### Which biaxial strain in the (0001) plane gives ZrTiW3C5 (R3m) the density we want

At what biaxial strain in the (0001) plane does the density of ZrTiW3C5 (R3m) come to 11.324 g/cm³ (within 0.010 g/cm³)? To find out, we ran SevenNet-0 calculations in SevenNet 0.13.0. Runs can only be done at the following settings: -2.4, -1.2, 0, +1.2 and +2.4 %.

The first result, at 0 %, is 11.369 g/cm³. Running +2.4 % next gives 11.284 g/cm³. The choice of side comes from the fact that stretching a crystal usually lowers its density, and the value before it was too high. Drawing a straight line through the last two results puts the target near +1.3 %. We run the closest setting, +1.2 %, and get 11.320 g/cm³. That lands within the tolerance, so we are done after three runs.